Suppose we need Al2AsP (R3m) with a density of 2.994 g/cm³, within 0.004 g/cm³. Which strain along [0001] under uniaxial stress achieves this? Calculations with PBE in VASP 6.6.1 will tell. Calculations are available only at the following settings: -1.5, 0, +1.5 and +3 %.

A first calculation at +1.5 % returns 2.969 g/cm³. Physics tells us that stretching a crystal usually lowers its density. With the current value too low, the search moves to 0 %, which gives 2.995 g/cm³. That value lies close enough to the target of 2.994 g/cm³, and the search stops after two runs. Between the runs, an interpolation puts exactly 2.994 g/cm³ at roughly +0.06 %.